The strain normal to the plane of Cs2AlGaS4 (C2) is calculated at several values of biaxial strain in the (001) plane with rev-vdW-DF2 in CP2K, until it reaches 0.420 % to within 0.080 %. Results can only be obtained for -2.4, -1.2, +1.2 and +2.4 %.

The first run, at +1.2 %, gives -0.391 %.

At this stage the result is too low. It is known that a crystal that is stretched in a plane usually gets thinner across it, so the search moved to -1.2 %, which gave 0.417 %. The result is within the tolerance, and no further runs are needed.